The aim is to locate the biaxial strain in the (110) plane for which AlP (zinc blende) has a mean nearest-neighbour distance of 2.392 Å, accurate to 0.003 Å, and VASP calculations at the TPSS level serve this purpose. It should be kept in mind that the available settings are limited to -2.4, -1.2, 0, +1.2 and +2.4 %.

A calculation at 0 % provides the starting value of 2.378 Å. The result so far was too low, and since stretching a crystal usually moves its atoms apart, the next run used +2.4 %, which gave 2.392 Å. This lies within the tolerance, and the search ended there.